Finding the strain along [100] under uniaxial stress that gives VW3S8 (Imm2) a chosen volume per atom

Which strain along [100] under uniaxial stress gives VW3S8 (Imm2) a volume per atom of 16.62 Å³, within 0.01 Å³? Calculations with LDA, carried out in SIESTA, settle this. The accessible settings are limited to -0.5, 0, +0.5 and +1 %.

The initial run is made at 0 % and gives 16.56 Å³. So far the value is too low. The relevant fact is that stretching a crystal usually gives it more volume. Accordingly, +1 % is tried next. Its result is 16.67 Å³.

A straight line through the last two runs reaches the target at about +0.55 %. The nearest available setting is +0.5 %, which gives 16.62 Å³. This lies within the tolerance of the target, and the search ends.